Here is a search problem. For Si (diamond), at which share of Si replaced by C does the volume per atom come to 9.594 Å³ within 0.700 Å³? The runs use Tersoff in LAMMPS. Keep in mind that results can be obtained for 0, 37.5, 62.5, 87.5 and 100 % only, so those are the settings we can check.

The first run, at 100 %, gives 5.667 Å³. We began at one end of the range and got a value below the target. The search can only continue in one direction now. Trying 62.5 % gives 9.155 Å³. This meets the target of 9.594 Å³ within the tolerance, which took two runs in all.